The task is to find a surface energy of 0.177 J/m², within 0.020 J/m², among 8 films that contain selenium. Candidates are calculated one at a time using HSE06 in VASP. For each candidate, the mean nearest-neighbour distance is known from earlier calculations and is shown below.

| candidate | crystal structure | film | mean nearest-neighbour distance (Å) |
|---|---|---|---|
| ZnAlAsSe(11-20) | R3m | 8.0 Å | 2.4101 |
| AlCdAsSe(11-20) | R3m | 8.2 Å | 2.4587 |
| MgZnSe2(110) | I-42d | 6.2 Å | 2.4359 |
| Sc2SeC(11-20) | R3m | 5.6 Å | 2.2129 |
| Ge2TeSe(11-20) | R3m | 4.1 Å | 2.6212 |
| Pb3TeSe2(110) | P2/m | 7.6 Å | 2.8686 |
| MgSnPbSe3(11-20) | P3m1 | 4.1 Å | 2.6742 |
| Cu2SiSeS2(010) | Imm2 | 11.0 Å | 2.1871 |

The choice is guided by earlier results for films that contain selenium: where the mean nearest-neighbour distance is larger, the surface energy is mostly lower. The first result, for MgZnSe2(110), is 0.448 J/m². Too high. The next choice is MgSnPbSe3(11-20), whose mean nearest-neighbour distance of 2.6742 Å is larger, and its result is 0.124 J/m². The straight line through the last two results reaches the target at a mean nearest-neighbour distance of about 2.6352 Å. Next is Ge2TeSe(11-20), whose mean nearest-neighbour distance of 2.6212 Å is nearest, and the result is 0.169 J/m². That meets the target of 0.177 J/m² within the tolerance. The search ends here, after three runs.